## Pressure as a handle on the density of BiPO4 (Cmcm)

The question is at which pressure the density of BiPO4 (Cmcm) reaches 6.49 g/cm³, within 0.03 g/cm³. I answered it with PBEsol calculations in GPAW. We can only run at 0, 3, 6 and 12 GPa, which means the closest match among those is the best we can report.

I started at 0 GPa and got 6.28 g/cm³.

The current value is too low, and pressure raises the density. That makes 6 GPa the sensible next step. It gave 6.67 g/cm³.

From the last two runs, a linear estimate gives about 3.2 GPa. The next run is at 3 GPa, the closest setting available, and it gives 6.49 g/cm³.

That sits within the tolerance of the target, so no further runs are needed. Total: three runs.